The question was at which biaxial strain in the (010) plane the density of WMo3S8 (Imm2) reached 5.824 g/cm³, within 0.010 g/cm³. It was answered with PBE+D3(BJ) calculations in VASP. Runs were available for -1, -0.5, 0, +0.5 and +1 %, and only for these.

The first run, at -0.5 %, gave 5.872 g/cm³.

The result up to this point was too high, and stretching a crystal usually lowers its density. The search accordingly moved to +0.5 %, where the value was 5.775 g/cm³.

The straight line through the last two points crossed the target at about -0.01 %. At 0 %, the nearest setting, the result was 5.823 g/cm³.

This lay close enough to 5.824 g/cm³, and the search was ended after three runs.